At which pressure does the minimum direct gap of MgZn3O4 (Pm) reach 2.49 eV, within 0.01 eV? This section answers the question with G0W0@PBE calculations in VASP. The structures were taken from an earlier relaxation with PBE. Calculations are available only at 0, 2, 4, 6 and 8 GPa.

At 0 GPa, the starting point, the value is 2.42 eV. A value that is too low at the extreme setting of the range leaves only one direction open. The search continued with 4 GPa and obtained 2.56 eV. A linear estimate from the last two runs places the target near 2.0 GPa. The closest setting that can be used is 2 GPa, and it yields 2.49 eV. This meets the target 2.49 eV within the tolerance, and no further run is needed.